### Finding the pressure that gives TaP (NiAs type) the wanted density

Using PBEsol in GPAW 26.7.0, I searched for the pressure at which the density of TaP (NiAs type) equals 11.52 g/cm³, within a tolerance of 0.02 g/cm³. Please keep in mind that the runs are restricted to 0, 2.5, 5 and 7.5 GPa.

The first run, at 0 GPa, gave 11.40 g/cm³.

With the result too low, I relied on the fact that pressure raises the density. That points towards 2.5 GPa, which gave 11.53 g/cm³.

With this result the target is met within the tolerance, after two runs.

An interpolation between the runs puts the setting for exactly 11.52 g/cm³ at about 2.31 GPa.